Which of the crystals that contain selenium reaches the wanted Fermi velocity

Among 11 crystals that contain selenium, the one with a Fermi velocity of 0.808 ×10⁵ m/s, within 0.100 ×10⁵ m/s, was sought by calculating one candidate after another with LDA in GPAW. The geometries were taken from an earlier relaxation with PBE. The candidates are listed below together with their mean atomic mass, known in advance.

```
candidate,structure,mean atomic mass (u)
GaAgTeSe,P4/mmm,96.04
Mn2TeSe,P-6m2,79.11
CdPbSeS,P4/mmm,107.66
CsGaTeSe,Pmm2,102.30
ZnHgSe2,R-3m,105.98
InAuSeS,R3m,105.71
Cu2SeS,P3m1,59.53
HgSnSe2,R-3m,119.31
ZnNiSe2,R-3m,70.50
CoCuSe2,P3m1,70.11
NaVSe2,R-3m,57.97
```

The choice of candidates was guided by a trend seen earlier for crystals that contain selenium: where the mean atomic mass is higher, the Fermi velocity is mostly higher as well. The first candidate is CoCuSe2, whose Fermi velocity comes out as 3.187 ×10⁵ m/s. To bring the value down, the search moves to a lower mean atomic mass and takes NaVSe2 (57.97 u), which gives 0.872 ×10⁵ m/s. This is the crystal the search was looking for, so no further candidates were examined.